At which biaxial strain in the (0001) plane does the volume per atom of Si4GeSnC4 (P3m1) reach 13.8 Å³, within 0.1 Å³? Calculations with rev-vdW-DF2 in VASP 6.6.1 answer this. Calculations can be done for -0.75, 0, +0.75 and +1.5 % and for no other setting.

A run at 0 % comes first. It gives 13.4 Å³.

The current value is too low. The next setting follows from physics, because stretching a crystal usually gives it more volume. We choose +1.5 %. It yields 13.8 Å³.

This is close enough to the target of 13.8 Å³. The search is complete.